We screened 17 crystals that contain boron for a bulk modulus of 154 GPa, within 10 GPa, by calculating one candidate at a time with LDA in GPAW 26.7.0.

For each candidate, the formation energy had been obtained in earlier calculations. These values are shown below.

| candidate | formation energy (eV/atom) |
|---|---|
| InB3P4 (I-42m) | -0.1097 |
| TiAl2B6 (R-3m) | -0.3595 |
| LaB6 (Pm-3m) | -0.5689 |
| GaCu2BSe4 (I-4) | -0.2886 |
| B2PN (P3m1) | -0.4195 |
| YB2 (P6/mmm) | -0.6447 |
| BN (zinc blende) | -1.5724 |
| TaB2 (P6/mmm) | -0.7223 |
| MgTiB4 (P6/mmm) | -0.6162 |
| BN (wurtzite) | -1.5543 |
| InBPN (P3m1) | -0.2934 |
| InB3N4 (P-43m) | -0.5223 |
| BAs (zinc blende) | -0.0325 |
| GaBP2 (P-4m2) | -0.1873 |
| CeB6 (Pm-3m) | -0.4966 |
| B2PN (R3m) | -0.4344 |
| ZrHfB2 (P4/mmm) | -0.4002 |

The selection relied on a trend observed earlier for crystals that contain boron: where the formation energy was higher, the bulk modulus was mostly lower.

The first candidate was BN (zinc blende), with a calculated bulk modulus of 406 GPa. This result was too high, so a crystal with a higher formation energy was taken next: ZrHfB2, with -0.4002 eV/atom, gave 186 GPa. A linear estimate based on the last two results gave a formation energy of about -0.2297 eV/atom. The candidate GaBP2, with -0.1873 eV/atom, was closest and resulted in 124 GPa. The last two results, joined by a straight line, pointed to a formation energy of about -0.2903 eV/atom. Among those left, GaCu2BSe4 was closest at -0.2886 eV/atom, and it gave 92 GPa. With GaCu2BSe4, the result moved in the wrong direction, which indicated that the formation energy was not all that counted. Further candidates were calculated. To raise the result, we selected TiAl2B6, whose formation energy of -0.3595 eV/atom was lower, and obtained 226 GPa. The result exceeded the target, so a candidate with a higher formation energy was calculated next. For InBPN, with -0.2934 eV/atom, the result was 146 GPa. This crystal was accordingly the one sought, and no further candidates were examined after six runs.